Question: which of 10 crystals that contain zinc has a maximum zone-centre phonon frequency without LO shift of 578 cm⁻¹, within 10 cm⁻¹? The maximum zone-centre phonon frequency without LO shift is calculated with PBE in the unnamed plane-wave code, one candidate at a time.

Earlier calculations give the bulk modulus of each candidate:

\begin{tabular}{lr}
\hline
candidate & bulk modulus (GPa) \\
\hline
ZnBe3Se3S (R3m) & 73.8 \\
ZnPd3O4 (Pm-3n) & 172.8 \\
ZnS (P6\_3mc) & 69.4 \\
LaZnNiSi (Cmmm) & 90.2 \\
MgZnCdTe3 (P3m1) & 36.6 \\
Zn2Cd4TeS5 (P3m1) & 52.9 \\
Mg2Zn3Te3Se2 (R3m) & 42.9 \\
CaZnO2 (P-6m2) & 100.8 \\
YZn (CsCl type) & 60.3 \\
TiZnO3 (Pna2\_1) & 60.1 \\
\hline
\end{tabular}

For crystals that contain zinc, earlier results suggest that the maximum zone-centre phonon frequency without LO shift is mostly higher where the bulk modulus is higher, so the choice follows the bulk modulus. Starting with CaZnO2, the calculated maximum zone-centre phonon frequency without LO shift is 498 cm⁻¹. The result is too low. Next comes ZnPd3O4, whose bulk modulus is higher (172.8 GPa). It gives 583 cm⁻¹. That matches the target of 578 cm⁻¹, so this is the crystal sought, found after two runs.